The target is a mean nearest-neighbour distance of 2.1873 Å, within 0.0300 Å. The candidates are 11 crystals of space group R32. Each run uses MACE-MPA-0 in MACE 0.3.16 on one candidate. For every candidate, the mean atomic mass is already known. It is given in the table below.

| candidate | mean atomic mass (u) |
|---|---|
| LaYAl2O6 | 37.78 |
| Mn6TeSe5 | 71.01 |
| BaHfAl2O6 | 46.58 |
| Fe2Pt | 102.26 |
| Ni3S2 | 48.04 |
| SrSc2HfO6 | 45.20 |
| CdTiO3 | 41.65 |
| ZrPbBi2O6 | 81.24 |
| ZnSnO3 | 46.42 |
| LaIn2SbO6 | 58.63 |
| Nb3V3Si2 | 60.96 |

Among crystals of space group R32, a higher mean atomic mass mostly goes with a larger mean nearest-neighbour distance. The search uses this to pick candidates.

A first calculation for Nb3V3Si2 yields a mean nearest-neighbour distance of 2.5162 Å. The value is above the target. The next candidate should have a lower mean atomic mass. LaYAl2O6 has 37.78 u, and it gives 2.0049 Å. The last two results define a straight line. It reaches the target at a mean atomic mass of about 46.05 u. ZnSnO3 is nearest among those left, at 46.42 u, and it gives 2.0543 Å. This is below the target. The next crystal is LaIn2SbO6, whose mean atomic mass of 58.63 u is higher. It gives 2.1931 Å. This is within the tolerance. This crystal is the one sought.